## Search over pressure for a specified volume per atom of WMo3Se2S6 (Cm)

For WMo3Se2S6 (Cm), the pressure is sought at which the volume per atom equals 17.9 Å³ to within 0.1 Å³. The volume per atom is calculated with r2SCAN+D3(BJ) using VASP. No settings other than 0, 2, 4 and 6 GPa could be computed in this series.

Starting at 0 GPa, the calculation yielded 18.5 Å³.

Since the value so far is too high and pressure lowers the volume per atom, the search continued with 2 GPa. This run gave 17.9 Å³.

The target is thus met within the tolerance, and the search concludes.